Search over share of Sc replaced by Ga for a wanted lattice parameter a of ScAlN2 (R-3m)

At which share of Sc replaced by Ga does the lattice parameter a of ScAlN2 (R-3m) reach 2.991 Å within 0.005 Å? Determined by calculations with PBEsol in the unnamed code. The available settings are limited to 0, 33.3, 66.7 and 100 %.

First run at 100 % gives 2.924 Å.

Since the first run, at an extreme setting, fell short, the remaining candidates all lie on one side. 33.3 % gives 2.988 Å.

That matches 2.991 Å within tolerance, and the search stops here, after two runs.